The question to be answered is which of 11 crystals that contain tantalum has a density of 5.821 g/cm³, within 0.300 g/cm³. The density is calculated for one candidate at a time with PBEsol in VASP 6.6.1. Below, each candidate is listed together with its known mean atomic mass.

| candidate | structure | mean atomic mass (u) |
|---|---|---|
| TaReTe2S2 | Imm2 | 114.41 |
| TaV2N3 | R32 | 54.14 |
| Ta6AlSiC4 | P-6m2 | 99.07 |
| Ta3BeGa | Cmmm | 124.32 |
| Ta5W | P2/m | 181.43 |
| Li2TaSe2 | P-4m2 | 70.55 |
| TaNiH | Amm2 | 80.22 |
| TaVO5 | Pmn2_1 | 44.56 |
| Ta2VC3 | I4/mmm | 74.81 |
| TaTeO | Pmn2_1 | 108.18 |
| HfTa2NbC4 | P2/m | 85.17 |

The selection is guided by earlier results for crystals that contain tantalum, in which a higher mean atomic mass mostly accompanies a higher density. For TaV2N3, taken first, the density comes out as 9.762 g/cm³. The value lies above the target. A candidate with a lower mean atomic mass is therefore needed, and TaVO5, with 44.56 u, is calculated, giving 5.735 g/cm³. The crystal sought has thus been found, after two runs.